Target: a pressure of -2.0 GPa for PdCl2 (fluorite), within 0.4 GPa. The setting to vary is the isotropic strain. All runs use PBEsol in the unnamed code. The search is limited to -1.2, +1.12, +3.02 and +3.25 %. Runs cannot be made at any other setting.

The opening run uses -1.2 %. It yields 2.8 GPa.

So far the result is too high. Since compressing the lattice raises the pressure, the search moves to +3.02 %. That run gives -5.0 GPa.

A straight line through the last two runs reaches the target at about +1.40 %. The nearest available setting is +1.12 %. It gives -2.2 GPa.

The target is met. The search ends here, after three runs.